Our aim is to find the biaxial strain in the (110) plane at which YN (rock salt) has a volume per atom of 15.049 Å³, within 0.040 Å³. To this end we carry out a series of r2SCAN calculations in VASP. The calculations, however, can be carried out only at -1.6, -0.8, 0, +0.8 and +1.6 %, so any answer has to come from among these settings.

At 0 %, the first calculation gives a value of 14.671 Å³. To correct a value that is too low, we use the fact that stretching a crystal usually gives it more volume. It points to +1.6 % as the next setting, for which we find 15.034 Å³. This meets the target of 15.049 Å³ within the tolerance, which brings the search to an end.